The search determines the biaxial strain in the (001) plane at which the mean nearest-neighbour distance of HfO2 (rutile) reaches 2.045 Å to within 0.002 Å, using PET-MAD-S 1.6+D3(BJ) calculations in UPET. Results are available solely for -2, -1, 0, +1 and +2 %.

Initially, at 0 %, the value is 2.078 Å. It is known that stretching a crystal usually moves its atoms apart. As the value obtained so far is too high, −2 % is chosen next and yields 2.044 Å. The result matches the target of 2.045 Å within the tolerance, so the search ends after two runs. The exact target of 2.045 Å corresponds, by interpolation, to about −1.94 %.